Which of 14 crystals of space group P4/mmm that contain nickel has a maximum zone-centre phonon frequency without LO shift of 280.93 cm⁻¹, within 9.00 cm⁻¹, was determined by calculating the maximum zone-centre phonon frequency without LO shift of the candidates one by one with PBE in GPAW. For each candidate, the mean atomic mass is already known and is given in the table below.

```
candidate  mean atomic mass (u)
Al2NiRh                      54
Zn2GaNi3                     63
NiRu                         80
CoNiSn2                      89
In3Ni                       101
Al2NiCu                      44
NiRuGe2                      76
Zn2CdNi                      75
Hf2NiRu                     129
ZnNi                         62
Mn2CoNi                      57
Al5Ni                        32
Fe2CoNi                      57
CoNiB2                       35
```

Earlier results for crystals of space group P4/mmm that contain nickel show that those with a higher mean atomic mass mostly have a lower maximum zone-centre phonon frequency without LO shift. This trend was used to guide the choice of candidates. A value of 229.66 cm⁻¹ was obtained for the first candidate, NiRu. This result is too low, so a crystal with a lower mean atomic mass was chosen next: Zn2GaNi3, whose mean atomic mass is 63 u. It gave 235.76 cm⁻¹. Since the value fell short of the target, Al2NiCu, with a lower mean atomic mass of 44 u, was calculated next, yielding 347.10 cm⁻¹. According to a linear estimate, the target corresponded to a mean atomic mass of about 55 u. The next candidate was Al2NiRh (54 u), which gave 383.77 cm⁻¹. With Al2NiRh, the result departed from the target despite the rule of thumb, so the mean atomic mass is evidently not decisive on its own. The search was then continued. As the value was too high, ZnNi was taken next because of its higher mean atomic mass of 62 u. A value of 249.98 cm⁻¹ was obtained. The result lay below the target. Accordingly, a candidate with a lower mean atomic mass was selected, namely Mn2CoNi (57 u), which gave 286.00 cm⁻¹. Since this result lies within the tolerance, the search was concluded with this crystal.